# Finding the biaxial strain in the (001) plane that gives Ni3PtSiGe3 (Pm) a target in-plane stress

We search for the biaxial strain in the (001) plane that brings the in-plane stress of Ni3PtSiGe3 (Pm) to -3.170 GPa within 0.300 GPa, using PET-OMat-S in UPET. Runs are available at -1.6, -0.8, +0.8 and +1.6 % and at no other setting.

Our first run uses +1.6 % and returns 2.836 GPa.

It is known that more stretching needs more tensile stress. As the present result is too high, the search continues with -0.8 % and finds -1.622 GPa.

A straight line through the last two runs reaches the target at about -1.63 %. The nearest available setting, -1.6 %, gives -3.271 GPa.

This falls inside the tolerance, and no further run is needed.